The question is which of 12 crystals that contain niobium has a shear modulus of 128.70 GPa, within 4.00 GPa. We calculate the shear modulus one candidate at a time, with PET-OMat-S in UPET.

The table below gives the volume per atom of the candidates, as found in earlier calculations.

| candidate | volume per atom (Å³) |
|---|---|
| ZrTa2Nb2WN6 (P-6) | 11.770 |
| ZrNb3C2N2 (P3m1) | 11.448 |
| Nb5MnGe2 (P-4m2) | 16.347 |
| Nb2InCoS2 (Pm) | 16.717 |
| TiNbMo2 (Imm2) | 16.495 |
| Nb4SbAsN2 (Pc) | 15.971 |
| NbRuN2 (P2/m) | 10.386 |
| NbW2Si5Sn (Cm) | 15.087 |
| ZrTi2NbB8 (Cmmm) | 9.209 |
| ErNbC2 (R-3m) | 13.068 |
| Ti2TaNbW4 (P2/m) | 16.658 |
| NbCo6W (P4/mmm) | 11.838 |

Among crystals that contain niobium, a larger volume per atom has mostly gone with a lower shear modulus in earlier results. We use this to decide which candidate to try. The first candidate is Nb5MnGe2, and its shear modulus comes out as 72.11 GPa. Too low. The next candidate, ErNbC2, has a smaller volume per atom of 13.068 Å³ and gives 145.12 GPa. That is too high, so we turn to a crystal with a larger volume per atom: NbW2Si5Sn, whose volume per atom is 15.087 Å³. It gives 126.45 GPa. With this crystal the target of 128.70 GPa is met, and the search ends after three runs.